Searching crystals that contain lead for a crystal with a wanted transverse speed of sound

Which of 11 crystals that contain lead has a transverse speed of sound of 2.0 km/s, within 0.1 km/s? We calculate the transverse speed of sound one candidate at a time with PBEsol in the unnamed code.

The table below lists the mean nearest-neighbour distance for every candidate, taken from earlier calculations.

```
candidate             mean nearest-neighbour distance (Å)
MgSnPbBr6 (P312)                                     2.76
BaSrPbF6 (P3m1)                                      2.52
Pb5Br8Cl2 (P4/n)                                     3.03
CsRbPb2Br6 (Pmn2_1)                                  3.08
Li2PbO2 (P2_12_12_1)                                 1.97
SrTi2PbO6 (Pmm2)                                     2.02
Sr2HfPbO6 (Fm-3m)                                    2.23
PbSbS2Br (C2/m)                                      2.72
Sn3PbSeS3 (Immm)                                     2.90
Sr3Cu2PbO6 (P-1)                                     2.12
ScTaPb2O6 (P2_1/c)                                   2.12
```

Among crystals that contain lead, a larger mean nearest-neighbour distance has mostly gone with a lower transverse speed of sound in earlier results. We use this to pick candidates. The first candidate is CsRbPb2Br6, with a transverse speed of sound of 1.2 km/s. The result is below the target. Next is BaSrPbF6, with a smaller mean nearest-neighbour distance of 2.52 Å, giving 2.2 km/s. The last two results point, on a straight line, to a mean nearest-neighbour distance of about 2.63 Å. The nearest remaining crystal is PbSbS2Br, with 2.72 Å, giving 1.7 km/s. No crystal matching the target of 2.0 km/s was found. Following the search rule, the results point to a mean nearest-neighbour distance between 2.52 Å and 2.72 Å, yet no untried candidate lies in that interval. The closest result was for BaSrPbF6, at 2.2 km/s.